# Which of the crystals of space group R32 has the band gap we are after?

Among 13 crystals of space group R32, we calculate the band gap of one candidate at a time with PBE in SIESTA 5.4.2, looking for one within 0.2 eV of 4.1 eV. For the geometry, an earlier relaxation with PBEsol was used.

Here is the known mean atomic mass for each candidate:

```
candidate      mean atomic mass (u)
Mg2CdCu3O6                     37.3
ScGa3O6                        35.0
LaIn2BiO6                      67.4
BaHfAl2O6                      46.6
Ca6Ti2CoNiO12                  29.4
YSc3B4O12                      23.0
CaZrAl2O6                      28.1
LaSc2InO6                      44.0
MgSnO3                         38.2
CdSnO3                         55.8
LaSc2SbO6                      44.7
ScAlO3                         24.0
LuAl2BO6                       33.6
```

Earlier results for crystals of space group R32 offer a useful guide: those with a higher mean atomic mass mostly have a smaller band gap. The first candidate is LuAl2BO6, with a band gap of 3.1 eV. Since the value falls short, we look for a lower mean atomic mass and choose ScAlO3, with 24.0 u. Its result is 4.4 eV. The last two results, joined by a straight line, reach the target at a mean atomic mass of about 26.2 u. Among the remaining crystals, CaZrAl2O6 is nearest with 28.1 u, giving 3.7 eV. So the search closes without a find. To reach the target of 4.1 eV, the guiding rule and the numbers gathered so far call for a mean atomic mass between 24.0 u and 28.1 u. None of the candidates left to try sits there, and the nearest value we saw was 4.4 eV, for ScAlO3.